We require the strain along [11-20] under uniaxial stress that brings the volume per atom of CoCu (WC type) to 10.948 Å³ (tolerance 0.006 Å³). Runs were made with Quantum ESPRESSO 7.5 at the PBEsol level. The settings that can be calculated are -1.6, -0.8, 0, +0.8 and +1.6 %. Values in between cannot be run.

Starting at 0 %, the value obtained is 10.883 Å³. The value so far is too low. Since stretching a crystal usually gives it more volume, the next setting is +1.6 %, on the side this indicates. It gives 10.945 Å³. The result is within tolerance of the target of 10.948 Å³, and the search closes here.